## Pressure as a handle on the mean nearest-neighbour distance of NaYBi6 (P4/mmm)

Let's find, for NaYBi6 (P4/mmm), the pressure at which the mean nearest-neighbour distance is 3.326 Å, allowing 0.005 Å either way. The calculations are done with PBEsol in VASP. Before guessing, remember that the setting can only be 0, 1.5, 3, 4.5 and 6 GPa, because those are the runs we are able to do.

Starting with 0 GPa, the result is 3.411 Å.

We are too high at this point. The physics helps here: pressure usually brings the atoms closer together. So we move to 3 GPa, and that gives 3.350 Å.

A linear estimate from the last two runs points to about 4.2 GPa. Taking the nearest available setting, 4.5 GPa, we get 3.325 Å.

Here the result is inside the tolerance, and the search is done after three runs.